The aim is to find the biaxial strain in the (0001) plane at which ZrSnSeS3 (P3m1) has a band gap of 0.53 eV, within 0.01 eV. Method: rev-vdW-DF2 in CP2K. All geometries come from an earlier relaxation with r2SCAN+D3(BJ). Calculations can be done at -0.75, 0, +0.75 and +1.5 % and at no other setting.

First run: 0 %, result 0.43 eV. Too low. One point gives no direction, so the next run is at -0.75 %, with 0.37 eV. A straight line through the last two runs reaches the target at about +1.25 %. The nearest available setting is +1.5 %, which gives 0.53 eV. The result lies within the tolerance, so no further run is needed.